The study seeks the biaxial strain in the (0001) plane at which Zr3Si3N8 (R3) has a volume per atom of 10.95 Å³, within 0.04 Å³. We run PBEsol in VASP 6.6.1 to find it. Runs are available at -4.5, -3, -1.5 and 0 % and at no other setting.

At -3 %, the first calculation yields 11.16 Å³.

The value so far is too high. Since stretching a crystal usually gives it more volume, the search moves to -4.5 %, which gives 10.94 Å³.

This falls inside the tolerance, and no further run is needed.